Which of 9 crystals that contain copper has a formation energy of −0.320 eV/atom, within 0.070 eV/atom? Candidates are calculated one by one, using vdW-DF-cx in SIESTA.

The candidates and their known mean atomic masses are listed below.

| candidate | structure | mean atomic mass (u) |
|---|---|---|
| Cu3Ag3Sn2 | Pmm2 | 93.96 |
| ZnCu3O4 | Pmm2 | 40.00 |
| Li2CuSb | Heusler | 49.80 |
| AlCuNCl | R3m | 35.00 |
| V3Cu2TeS6 | P-62m | 49.99 |
| GaCuF4 | R-3m | 34.88 |
| AlGaCu2O4 | P-3m1 | 35.97 |
| CaCuSb | P6_3/mmc | 75.13 |
| CuAg | CsCl type | 85.71 |

Past results for crystals that contain copper suggest that a higher mean atomic mass mostly means a higher formation energy, and this is used to guide the search.

We began with AlGaCu2O4, which gives −1.802 eV/atom. Next comes CuAg, chosen for its higher mean atomic mass of 85.71 u because the last result was too low, and it yields 0.123 eV/atom. From the last two results, a linear estimate puts the target at a mean atomic mass of roughly 74.26 u. Among those left, CaCuSb is nearest with 75.13 u. It yielded −0.665 eV/atom. Outcome: no match found. The guiding rule, taken together with the results so far, places the mean atomic mass of the required crystal between 75.13 u and 85.71 u. No untried candidate lies in that interval. Closest result recorded: CaCuSb, with −0.665 eV/atom.